A maximum zone-centre phonon frequency without LO shift of 265.9 cm⁻¹, within 30.0 cm⁻¹, is the target for a search among 13 crystals of space group Pmmm. Each candidate is calculated in turn with MACE-MPA-0 in MACE 0.3.16.

Values of mean atomic mass, already known, are tabulated for the candidates below.

```
candidate	mean atomic mass (u)
Ba2Hf2SO5	74.4
ZrHfTi2N4	52.7
TiSi2SnO8	29.2
Hf4AlGa3	118.8
W3TeO12	54.4
Mn3In2Ru3C2	72.2
BaSrZrRuO6	51.3
MnFe2Pd3	81.0
Lu2CoRhC2	89.3
Mn2FeNi12Pt	66.6
FeNiPt2	126.2
ZrNb3O8	41.5
FeCo2Pt3	126.5
```

For crystals of space group Pmmm, earlier results indicate that the maximum zone-centre phonon frequency without LO shift is mostly lower where the mean atomic mass is higher. Candidates are chosen accordingly. For ZrHfTi2N4, the first candidate, a maximum zone-centre phonon frequency without LO shift of 579.0 cm⁻¹ is obtained. As the last value lies above the target, Lu2CoRhC2, with a higher mean atomic mass of 89.3 u, follows. It yields 832.7 cm⁻¹. The result for Lu2CoRhC2 moved away from the target, against the rule of thumb, so the mean atomic mass is not all that counts. The search is continued. A higher mean atomic mass is sought because the last value is too high. The candidate FeCo2Pt3 (126.5 u) is taken and gives 210.4 cm⁻¹. The last two results, joined by a straight line, point to a mean atomic mass of about 123.2 u. The candidate FeNiPt2, with 126.2 u, lies closest and gives 207.3 cm⁻¹. Contrary to the rule of thumb, the value for FeNiPt2 lies further from the target. The mean atomic mass is therefore not the only factor, and the search goes on. With the result too low, Hf4AlGa3 is calculated next, as its mean atomic mass of 118.8 u is lower. The value obtained is 280.8 cm⁻¹. This crystal is therefore the one sought, and the search ends after five runs.